Which of 15 single layers has an in-plane Young's modulus of 77.72 N/m, within 4.00 N/m? The in-plane Young's modulus is calculated for one candidate at a time, with PET-MAD-S 1.6 in UPET 0.3.1.

Earlier calculations provide the mean nearest-neighbour distance of all candidates. They are collected in the table below.

```json
[
  {"candidate": "Ga2SeS", "mean nearest-neighbour distance (Å)": 2.40},
  {"candidate": "ReTeSe", "mean nearest-neighbour distance (Å)": 2.57},
  {"candidate": "GeSnS4", "mean nearest-neighbour distance (Å)": 2.46},
  {"candidate": "GeSnO4", "mean nearest-neighbour distance (Å)": 1.95},
  {"candidate": "Ga6Te2Se3S", "mean nearest-neighbour distance (Å)": 2.45},
  {"candidate": "Si", "mean nearest-neighbour distance (Å)": 2.23},
  {"candidate": "WSeS", "mean nearest-neighbour distance (Å)": 2.45},
  {"candidate": "Mg3Br4Cl2", "mean nearest-neighbour distance (Å)": 2.59},
  {"candidate": "Ga2Te3", "mean nearest-neighbour distance (Å)": 2.77},
  {"candidate": "Sn2Pb2SeS3", "mean nearest-neighbour distance (Å)": 2.63},
  {"candidate": "GeSnSe4", "mean nearest-neighbour distance (Å)": 2.61},
  {"candidate": "GeSnTe4", "mean nearest-neighbour distance (Å)": 2.87},
  {"candidate": "Ga2In2Te3Se", "mean nearest-neighbour distance (Å)": 2.66},
  {"candidate": "PtS2", "mean nearest-neighbour distance (Å)": 2.39},
  {"candidate": "TiSe2", "mean nearest-neighbour distance (Å)": 2.55}
]
```

Earlier results for single layers suggest a rule. A larger mean nearest-neighbour distance mostly comes with a lower in-plane Young's modulus. Candidates were chosen with this in mind.

First, Ga2In2Te3Se is tried. It gives an in-plane Young's modulus of 50.76 N/m. The result is below the target. So the next candidate has a smaller mean nearest-neighbour distance: GeSnS4, at 2.46 Å. It gives 71.06 N/m. A straight line through the two latest results points to a mean nearest-neighbour distance near 2.39 Å. PtS2 has a mean nearest-neighbour distance of 2.39 Å, the closest among those left. The result is 72.04 N/m. From the last two results, a linear estimate gives a mean nearest-neighbour distance of about 1.98 Å. The next candidate is GeSnO4, with 1.95 Å. It gives 144.13 N/m. The value is too high. The search moves to a larger mean nearest-neighbour distance. Si, with 2.23 Å, gives 79.94 N/m. This crystal is the one sought. The search needed five runs in total.